The mean nearest-neighbour distance of TaNbO5 (Pm) as a function of biaxial strain in the (001) plane

Using PET-OMat-S in UPET, we search for the biaxial strain in the (001) plane that gives TaNbO5 (Pm) a mean nearest-neighbour distance of 1.973 Å, within 0.001 Å. Only the settings 0, +0.8, +1.6 and +2.4 % were available for the calculations.

Our first run is at 0 %, and it comes out at 1.946 Å. The value so far is too low. Since stretching a crystal usually moves its atoms apart, the next setting should lie on the side that corrects this, so we try +0.8 %, which gives 1.958 Å.

A straight line through the last two runs reaches the target at about +1.80 %. The nearest available setting is +1.6 %, which gives 1.966 Å. Going by a straight line through the last two runs, the target lies at about +2.30 %. So the next run is at +2.4 %, the nearest possible setting, which gives 1.973 Å. Since the result now agrees with the target within the tolerance, no further runs are needed.